### Locating a crystal with a set volume per atom among crystals of three elements

Which of 8 crystals of three elements has a volume per atom of 22.6 Å³, within 0.7 Å³? Candidates are run in turn with PBE in CP2K.

The known mean atomic mass of each candidate is listed below.

| candidate | structure | mean atomic mass (u) |
|---|---|---|
| AgAuSn2 | P-6m2 | 135.56 |
| ZnGe2O5 | Cmcm | 36.33 |
| AlInO3 | R32 | 37.96 |
| FeCoN2 | P-4m2 | 35.70 |
| Cd2SnTe3 | I4/mmm | 121.05 |
| GaIn5As6 | Cm | 91.11 |
| VWSi4 | P4/mmm | 57.85 |
| PdIrSi2 | Pmc2_1 | 88.70 |

The choice of candidates follows a trend seen earlier for crystals of three elements. Where the mean atomic mass is higher, the volume per atom is mostly larger as well.

Run 1: ZnGe2O5, 11.3 Å³. The value falls short of the target. Next is PdIrSi2, which has a higher mean atomic mass (88.70 u). Result: 14.8 Å³. Since the result is below target, Cd2SnTe3 is chosen for its higher mean atomic mass of 121.05 u. It gives 30.4 Å³. Since the result is above target, GaIn5As6 is chosen for its lower mean atomic mass of 91.11 u. It gives 28.9 Å³. Result of four runs: the target of 22.6 Å³ was not reached. According to the data collected and the rule used to choose candidates, the wanted crystal should have its mean atomic mass between 88.70 u and 91.11 u. No untried candidate lies in that interval. The nearest value was 28.9 Å³, for GaIn5As6.